## Searching films that contain silicon for a wanted ionisation energy

Suppose we want a crystal with an ionisation energy of 5.037 eV, give or take 0.200 eV, among 13 films that contain silicon. We calculate the ionisation energy of the candidates one by one with PBE, using CP2K. Keep in mind that a different method, r2SCAN, was used to relax the crystal structures before these calculations were done. Before starting, it helps to look at the band gap of the candidates, which earlier calculations have already provided.

<table>
<tr><th>candidate</th><th>crystal structure</th><th>film</th><th>band gap (eV)</th></tr>
<tr><td>SiSn(10-10)</td><td>wurtzite</td><td>11.0 Å, H-capped</td><td>0.93</td></tr>
<tr><td>NbSi2BiO8(100)</td><td>I-4m2</td><td>10.2 Å</td><td>1.74</td></tr>
<tr><td>Si2Ge3Sn(100)</td><td>I-4m2</td><td>6.1 Å, H-capped</td><td>1.10</td></tr>
<tr><td>TiSiO4(100)</td><td>C2/m</td><td>13.3 Å</td><td>1.41</td></tr>
<tr><td>SiO2(110)</td><td>C222_1</td><td>4.4 Å</td><td>5.55</td></tr>
<tr><td>Al2Si2O7(001)</td><td>C2/c</td><td>13.2 Å</td><td>4.70</td></tr>
<tr><td>Si5Ge(100)</td><td>Imm2</td><td>3.9 Å, H-capped</td><td>2.24</td></tr>
<tr><td>Si3Ge2Sn(11-20)</td><td>P3m1</td><td>6.0 Å, H-capped</td><td>1.49</td></tr>
<tr><td>MgSiN2(11-20)</td><td>R-3m</td><td>7.1 Å</td><td>1.36</td></tr>
<tr><td>Si3Ge(110)</td><td>Cmcm</td><td>12.7 Å, H-capped</td><td>1.04</td></tr>
<tr><td>Li2SiO3(110)</td><td>Cmc2_1</td><td>9.2 Å</td><td>4.47</td></tr>
<tr><td>Si2GeSn(11-20)</td><td>P3m1</td><td>8.2 Å, H-capped</td><td>1.46</td></tr>
<tr><td>K2SiF6(110)</td><td>Fm-3m</td><td>11.4 Å</td><td>6.94</td></tr>
</table>

To choose among the candidates, we relied on a trend seen in earlier results for films that contain silicon: a larger band gap mostly goes with a higher ionisation energy.

1. We begin the search with Al2Si2O7(001) and obtain an ionisation energy of 6.535 eV.
2. The result is above the target. Following the rule of thumb, we turn to a smaller band gap and try Si5Ge(100) (2.24 eV), which gives 5.084 eV.

That matches the target of 5.037 eV, and so this crystal is the one sought. The search took two runs in total.